The aim is to find the biaxial strain in the (0001) plane at which MgTe (wurtzite) reaches an in-plane stress of −0.57 GPa, to within 0.05 GPa. We use revPBE calculations, run in SIESTA 5.4.2. The settings we can compute are limited to -1, -0.5, +0.5 and +1 %.

To begin with, we calculate at +1 % and get 0.54 GPa.

With the value too high at this point, the physics helps: more stretching needs more tensile stress. Following that, the next setting is −0.5 %, which gave −0.28 GPa.

A linear estimate based on the last two runs gives about −1.03 %. The closest available choice is −1 %, which yields −0.54 GPa.

That is inside the tolerance for a target of −0.57 GPa, so we stop after three runs.

For reference, here are all the runs described above, in the order we made them.

| strain (%) | in-plane stress (GPa) |
|---|---|
| 1 | 0.54 |
| −0.5 | −0.28 |
| −1 | −0.54 |